The volume per atom of TaNbWC3 (P3m1) depends on the strain along [0001] under uniaxial stress. Runs with r2SCAN in VASP are used to find where it comes to 10.877 Å³, within 0.007 Å³. Runs can only be done at -2.25, -1.5, -0.75 and 0 %. Nothing in between is available.

The first run, at 0 %, gives 10.923 Å³.

We know that stretching a crystal usually gives it more volume. With the value so far too high, the next setting to try is −0.75 %. It gives 10.889 Å³.

The target is still ahead in the same direction. At −1.5 %, the result is 10.855 Å³.

Between the neighbouring settings −1.5 % and −0.75 % the result passes 10.877 Å³, yet neither lands within the tolerance. −0.75 % is nearer, at 10.889 Å³. By straight-line interpolation, the target would be reached at about −1.01 %.